I want to find the biaxial strain in the (001) plane at which the mean nearest-neighbour distance of ZrHfGe2O8 (I-4) reaches 1.8310 Å, within 0.0020 Å, using r2SCAN calculations in VASP. For this, I am restricted to runs at -3, -2, -1 and 0 %.

The first run, at 0 %, gives 1.8347 Å.
The current value is too high, and stretching a crystal usually moves its atoms apart. That points me to -1 %, which came out at 1.8254 Å.
I have to stop without a match. The target of 1.8310 Å falls between the results for -1 % and 0 %, and no setting lies between those two. Neither result is close enough. 0 % comes nearest, at 1.8347 Å. Interpolating linearly, the target would be reached at about -0.4 %.